Here the task is to find the biaxial strain in its plane that brings the film height of TaMoTe4 (single layer) to 3.73 Å, with a tolerance of 0.01 Å. The runs are done with PBE in GPAW 26.7.0. For this question I work with the settings 0, +1, +2 and +3 % only, because those are the ones at which a run can be done.

I begin at +3 %, which gives 3.62 Å. My first run used a setting at one end of the range, and the value came out too low. That leaves settings on one side only, so I try +2 % next, which gives 3.68 Å. Drawing a straight line through the last two results, I expect the target near +1.2 %. I take the closest available setting, +1 %, and get 3.74 Å. This is close enough to the target of 3.73 Å, and the search ends after three runs.